### Searching over the strain along [111] under uniaxial stress to reach a target uniaxial stress for MnFe2Si (Heusler)

Our goal was a uniaxial stress of 8.374 GPa, within 0.900 GPa, for MnFe2Si (Heusler). The question was which strain along [111] under uniaxial stress gave this, and we found out by calculation with PBEsol in VASP. We could only run calculations at -2, -1, +1 and +2 %, so we limited the search to these settings.

Our first run was at −1 %. It gave −4.695 GPa.

At this point the value was too low. We knew that more stretching needs more tensile stress, so we chose +2 % as the next setting, on the side that this pointed to. It gave 8.285 GPa. This was within the tolerance, so the search stopped here.